At which strain along [100] under uniaxial stress does the transverse strain of HfO2 (Pca2_1) come to 0.27 %, within 0.05 %? We determine this with PBEsol in VASP. Only the settings -2, -1, +1 and +2 % are open to calculation.

At +1 %, the first run yields -0.26 %.
The current result is too low. It is known that a crystal that is stretched in one direction usually shrinks across it. The search accordingly steps to -1 %, where the value becomes 0.27 %.
With this value inside the tolerance, no further run is needed.